**Finding the right minimum direct gap among crystals of space group I-4**

Goal: find which of 8 crystals of space group I-4 has a minimum direct gap of 1.6 eV, within 0.1 eV. We calculate the minimum direct gap one candidate at a time with MS2 in GPAW 26.7.0. The crystal structures were relaxed beforehand with PBEsol. The candidates with their known mean atomic mass:

| candidate | mean atomic mass (u) |
|---|---|
| SiGeO4 | 27.5 |
| Ga2HgSe4 | 93.7 |
| Al4GaP5 | 33.3 |
| GaInCu2Se4 | 78.4 |
| TiSiO4 | 23.3 |
| SnSiO4 | 35.1 |
| AlGaCu2S4 | 44.0 |
| GaCu2BS4 | 42.0 |

The choice is guided by earlier results for crystals of space group I-4, where a higher mean atomic mass mostly came with a smaller minimum direct gap.

Al4GaP5 goes first and gives 2.4 eV. Since the value exceeds the target, the next candidate is AlGaCu2S4, whose mean atomic mass is higher at 44.0 u. Its result is 1.6 eV. That matches 1.6 eV within the tolerance, so this is our crystal.